Here the aim was an elastic constant C13 of 56 GPa, within 1 GPa, among 12 crystals of space group I-42m. Each candidate was calculated in turn at the LDA level in CP2K 2026.2.

As a starting point, the following table gives the formation energy of each candidate from earlier calculations.

| candidate | formation energy (eV/atom) |
|---|---|
| GaCd2AgSe4 | −0.47 |
| In4AsP3 | −0.22 |
| Zn2GaAgS4 | −0.77 |
| ZnAl2SiAs4 | −0.33 |
| Ag2HgSnSe4 | −0.18 |
| Al2CuAgTe4 | −0.31 |
| Cs2HgSnTe4 | −0.61 |
| Ag2HgSiTe4 | −0.04 |
| GaCd2AgS4 | −0.64 |
| Al4AsP3 | −0.60 |
| ZnGa2SiAs4 | −0.25 |
| Ga4AsP3 | −0.40 |

For crystals of space group I-42m, earlier results indicate that the elastic constant C13 is mostly lower where the formation energy is higher. This served as a guide in the search.

1. Starting with Ga4AsP3, we obtain an elastic constant C13 of 60 GPa.
2. Next, Al2CuAgTe4 was chosen for its higher formation energy of −0.31 eV/atom, since the previous value was too high. It yields 48 GPa.
3. Following the linear estimate of about −0.37 eV/atom for the formation energy, the next candidate was ZnAl2SiAs4 (−0.33 eV/atom), which yields 57 GPa.

Accordingly, this is the crystal being sought, found after three runs.